The aim was to identify the biaxial strain in the (100) plane at which V5SiB2 (I4/mcm) has a strain normal to the plane of -0.7 %, within 0.1 %. To this end, PET-OMat-S calculations were carried out with UPET. The search is limited to the values -1.6, -0.8, +0.8 and +1.6 %, at which calculations can be performed.

The first calculation, performed at -1.6 %, yielded 0.7 %. The value obtained so far was too high. Since a crystal that is stretched in a plane usually gets thinner across it, the search moved to -0.8 %, which gave 0.3 %. The result moved toward the target without reaching it. A run at +0.8 %, further in the same direction, gave -0.3 %. A straight line through the last two runs reaches the target at about +1.87 %. The nearest available setting, +1.6 %, gave -0.7 %. Agreement within the tolerance was thereby reached after four runs, and the search was ended.